For TaNbC2 (R-3m), the aim was to find the biaxial strain in the (0001) plane at which the mean nearest-neighbour distance came to 2.2464 Å, to within 0.0020 Å. This was done by calculations with PBE, using SIESTA 5.4.2. Only the settings 0, +1.2, +2.4 and +3.6 % were open to calculation.

The search began at 0 %, where the value came out at 2.2358 Å.

Because stretching a crystal usually moves its atoms apart, and the value up to this point was too low, +2.4 % was taken as the next setting. It yielded 2.2594 Å.

A straight line through the two most recent runs met the target at roughly +1.1 %. Since +1.2 % was the nearest available setting, it was taken next. It gave 2.2474 Å.

With this value inside the tolerance, the search was complete after three runs.